# Defect formation energy of yttrium vacancies: search for a target value

Which of 12 yttrium vacancies has a defect formation energy of 4.81 eV, within 0.20 eV? The defect formation energy is calculated with PET-OMat-S in UPET 0.3.1, one candidate at a time. Below is the outward shift of the neighbours of each candidate, taken from earlier calculations.

\begin{tabular}{lrrr}
\hline
candidate & crystal structure & defect & mean outward shift of neighbours (Å) \\
\hline
Na3CaYSe4 & P-43m & Y vacancy, cell of 35 atoms & 0.6 \\
Y2Sc3InN6 & Cm & Y vacancy (site 1 of 2), cell of 23 atoms & 0.1 \\
YScInN3 & P3m1 & Y vacancy, cell of 23 atoms & 0.1 \\
Y3AlGaN5 & Cm & Y vacancy (site 1 of 3), cell of 29 atoms & 0.2 \\
YGa2N3 & P3m1 & Y vacancy, cell of 23 atoms & 0.0 \\
La2LuY3O9 & Cm & Y vacancy (site 2 of 3), cell of 29 atoms & 0.3 \\
NaYS2 & R-3m & Y vacancy, cell of 27 atoms & 0.1 \\
YNbBe2Si2 & P-3m1 & Y vacancy, cell of 23 atoms & 0.0 \\
YB4 & P4/mbm & Y vacancy, cell of 39 atoms & 0.0 \\
YScAl2N4 & P2/m & Y vacancy, cell of 31 atoms & 0.0 \\
YSc2N3 & C2/m & Y vacancy, cell of 23 atoms & 0.1 \\
GdYSb2 & R-3m & Y vacancy, cell of 27 atoms & 0.0 \\
\hline
\end{tabular}

The choice among yttrium vacancies is guided by earlier results. Within yttrium vacancies, a larger outward shift of the neighbours mostly comes with a higher defect formation energy. The search starts with the Y vacancy in Y3AlGaN5, which gives 7.37 eV. This is too high, so a crystal with a smaller outward shift of the neighbours is next: the Y vacancy in YGa2N3, at 0.0 Å. It gives 4.82 eV. This crystal satisfies the target, and no further candidates are needed.